## The effective hole mass of crystals that contain gallium and the search for a match

We look among 10 crystals that contain gallium for an effective hole mass of 0.374 mₑ, within 0.010 mₑ. The effective hole mass is computed for a single candidate at a time, using LDA in CP2K. Earlier calculations supply one number per candidate: its band gap. The table gives these numbers.

\begin{tabular}{lr}
\hline
candidate & band gap (eV) \\
\hline
ZnGa2Te4 (I-4) & 0.9 \\
Al2Ga4SbAs2P3 (Cm) & 0.7 \\
AlGaIn4Se3S3 (Cm) & 1.3 \\
AlGa2In2P5 (R3m) & 0.8 \\
AgGaS2 (I-42d) & 0.8 \\
AlGa2In3Se3S3 (Cm) & 0.6 \\
Ga3InS4 (P3m1) & 1.2 \\
GaBSbP (P3m1) & 0.6 \\
Rb2GaInSe4 (I-42m) & 1.9 \\
Sc2Al2GaN5 (R3m) & 2.7 \\
\hline
\end{tabular}

Among crystals that contain gallium, a larger band gap mostly goes with a larger effective hole mass, according to earlier results. The search uses this to pick the next candidate.

For Sc2Al2GaN5, the first candidate, the effective hole mass is 0.739 mₑ. Too high. Ga3InS4 has a smaller band gap, namely 1.2 eV, so it comes next. It gives 0.326 mₑ. Fitting a straight line to the last two results gives a band gap of about 1.4 eV. So AlGaIn4Se3S3 is next, at 1.3 eV. Its result is 0.380 mₑ. That is close enough to 0.374 mₑ. The search among the crystals ends here.